# Finding the strain along [001] under uniaxial stress that gives SiO2 (Fd-3m) a wanted transverse strain

At which strain along [001] under uniaxial stress does the transverse strain of SiO2 (Fd-3m) reach 0.9 %, within 0.1 %? We answer this with PBE calculations in GPAW. Only the settings -2.4, -1.2, +1.2 and +2.4 % are available for runs.

The first run, at +2.4 %, gives -1.0 %. The value is too low. Since a crystal that is stretched in one direction usually shrinks across it, the next setting to try is -1.2 %, which gives 0.5 %. A linear estimate from the last two runs points to about -2.2 %, so we run at -2.4 %, the closest setting, and get 1.0 %. The result is within the tolerance, so no more runs are needed. The search took three runs.